Screening crystals of two elements for a given mean nearest-neighbour distance

The aim is to find which of 10 crystals of two elements has a mean nearest-neighbour distance of 2.10 Å, within 0.03 Å. The mean nearest-neighbour distance is calculated for one candidate at a time, with RPBE in the unnamed code.

Each candidate's mean atomic mass is already available. The values are given below.

| candidate | mean atomic mass (u) |
|---|---|
| LaAs (zinc blende) | 106.9 |
| HfV2 (cubic Laves) | 93.5 |
| TaV2 (cubic Laves) | 94.3 |
| NiSi2 (fluorite) | 38.3 |
| CoSi2 (fluorite) | 38.4 |
| LaAs (rock salt) | 106.9 |
| ZrV2 (cubic Laves) | 64.4 |
| CoTe (NiAs type) | 93.3 |
| CoMo (R-3m) | 77.4 |
| ZrO2 (Pca2_1) | 41.1 |

Earlier results for crystals of two elements show that those with a higher mean atomic mass mostly have a larger mean nearest-neighbour distance. This guides the choice of candidates.

Beginning with TaV2, the calculated mean nearest-neighbour distance is 2.68 Å. Since the result is too high, ZrO2 is chosen next for its lower mean atomic mass of 41.1 u. It yields 2.08 Å. With this result, the target of 2.10 Å is met within the tolerance. The crystal sought has thus been found.